For SnBiSbTe4 (single layer), we search for the biaxial strain in its plane that yields an ionisation energy of 5.130 eV within 0.020 eV, running PBE calculations in GPAW 26.7.0. We restrict the runs to -1.5, 0, +1.5 and +3 %, and no intermediate settings are computed.

The search starts at 0 %, where the result is 5.080 eV.

This is too low, and a single run does not show which way to go, so a second run follows at +1.5 %. It gives 5.172 eV. The neighbouring settings 0 % and +1.5 % give results on either side of 5.130 eV, but neither falls within the tolerance. The closer of the two is +1.5 %, with 5.172 eV. A straight line between the two results reaches the target at about +0.8 %.